To find the biaxial strain in its plane that gives GeSb2Te3Se (single layer) a minimum direct gap of 0.627 eV (within 0.009 eV), we ran a series of RPBE calculations in VASP. The structures used here were first relaxed with PBEsol. The tabulated values were then calculated on those fixed structures. Keep in mind that the calculations are available at -2.4, -1.2, 0 and +1.2 % and at no other settings.

We start at −1.2 %. This gives 0.574 eV. Since the value is too low and one run says nothing about direction, we add a run at +1.2 %, which yields 0.451 eV. Drawing a straight line through the last two results, the target falls at about −2.2 %. The nearest setting we can use is −2.4 %. It gives 0.624 eV. That result is close enough to the target, and the search ends.